# Finding a crystal with a specified surface energy among films that contain mercury

For 15 films that contain mercury, the aim is to find one with a surface energy of 0.611 J/m² (tolerance 0.010 J/m²). The surface energy was obtained one candidate at a time, using PET-MAD-S 1.6+D3(BJ) in UPET.

Earlier calculations provide mean nearest-neighbour distance for all candidates, as summarised below.

| candidate | crystal structure | film | mean nearest-neighbour distance (Å) |
|---|---|---|---|
| CdHgS2(100) | Pmn2_1 | 8.5 Å | 2.483 |
| KHgSe(001) | C2/m | 21.7 Å | 2.925 |
| CdHg4TeSe4(010) | Imm2 | 4.5 Å | 2.608 |
| MgZn3Hg2O6(100) | C2 | 15.2 Å | 1.970 |
| Hg2TeSe(11-20) | R3m | 9.1 Å | 2.659 |
| Cd2HgTe2S(010) | Imm2 | 8.9 Å | 2.646 |
| CdHg4Te5(11-20) | R3m | 9.2 Å | 2.773 |
| Zn2BeHg2Te5(11-20) | R3m | 6.6 Å | 2.595 |
| Cd3Hg2SeS4(100) | I-4m2 | 8.3 Å | 2.493 |
| Cd2HgTe2Se(010) | Imm2 | 4.6 Å | 2.687 |
| ZnHgTeSe(11-20) | R3m | 6.6 Å | 2.539 |
| HgCdTe2(11-20) | R3m | 9.4 Å | 2.776 |
| CdHgTeS(11-20) | P3m1 | 6.7 Å | 2.537 |
| MgHg2Te2S(100) | Imm2 | 4.5 Å | 2.590 |
| Cd5HgS6(010) | Cm | 6.3 Å | 2.481 |

Since earlier results for films that contain mercury show that a lower surface energy is mostly found together with a larger mean nearest-neighbour distance, the candidates were chosen accordingly.

Starting with CdHg4Te5(11-20), a value of 0.313 J/m² is found. To bring the result up, Cd5HgS6(010) was tried, having a smaller mean nearest-neighbour distance of 2.481 Å. It gives 0.607 J/m². With the target of 0.611 J/m² matched within tolerance, the search ends at this crystal after two runs.